# Searching crystals of space group I-4 that contain sulfur for a target band gap

Here we go through 11 crystals of space group I-4 that contain sulfur, calculating the band gap of one at a time with LDA in Quantum ESPRESSO, until one reaches 1.50 eV within 0.10 eV. Structure relaxation had been done separately, with PBEsol. Below, each candidate is shown with its mean atomic mass, which is known beforehand.

| candidate | mean atomic mass (u) |
|---|---|
| YGaCu2S4 | 52 |
| LiSiBS4 | 25 |
| ZnAg2SiS4 | 55 |
| Li2ZnSiS4 | 29 |
| GaTlCu2S4 | 66 |
| ZnAu2SiS4 | 77 |
| ZnCu2SiS4 | 44 |
| BeSO4 | 18 |
| ZnInCdCuS4 | 61 |
| GaInCu2S4 | 55 |
| AlGaCu2S4 | 44 |

Earlier work on crystals of space group I-4 that contain sulfur shows that their band gaps mostly fall as their mean atomic masses grow, so the mean atomic mass of a candidate is a fair guide to its band gap.

We start with GaTlCu2S4, which gives 0.00 eV.

Since the value is too low, we move to YGaCu2S4, which has a lower mean atomic mass (52 u). The result is 1.27 eV.

This is too low, so we go to a crystal with a lower mean atomic mass: ZnCu2SiS4, whose mean atomic mass is 44 u. It gives 1.54 eV.

This crystal meets the target of 1.50 eV, so the search stops after three runs.